The aim is to find, among 14 crystals that contain scandium, a crystal with a Young's modulus of 369 GPa within 10 GPa. Candidates are calculated one after another with PET-OMat-S in UPET. The formation energy of each candidate is known from earlier calculations and is listed below.

```
candidate   structure  formation energy (eV/atom)
Sc4Al3N7         C2/m                      -1.589
ScAs        rock salt                      -1.366
Sc3AlGa2N6         Cm                      -1.215
ScZnAu           Cmcm                      -0.625
Sc2AlInN4          Cm                      -1.131
ScAl2GaN4        P4mm                      -1.058
YSc7N8           C2/m                      -1.924
Sc5GaN6         P-6m2                      -1.570
Sc4InN5          R-3m                      -1.508
ScAl2InN4        Aem2                      -1.084
Sc2Ag2Sn       P4/mbm                      -0.363
ScAlSeS2         P2/m                      -1.152
MgSc2V2Cd        Cmmm                       0.111
YSc3In4N8        P3m1                      -0.818
```

Earlier results for crystals that contain scandium show that those with a higher formation energy mostly have a lower Young's modulus. This guides the choice of candidates.

Calculating Sc2AlInN4 first gives a Young's modulus of 297 GPa.

This is too low, so a crystal with a lower formation energy is tried next: Sc4InN5, whose formation energy is -1.508 eV/atom. It gives 305 GPa.

To bring the value up, the search moves to a lower formation energy. With -1.589 eV/atom, Sc4Al3N7 is chosen, and it gives 363 GPa.

With this result, the search has found its crystal after three runs.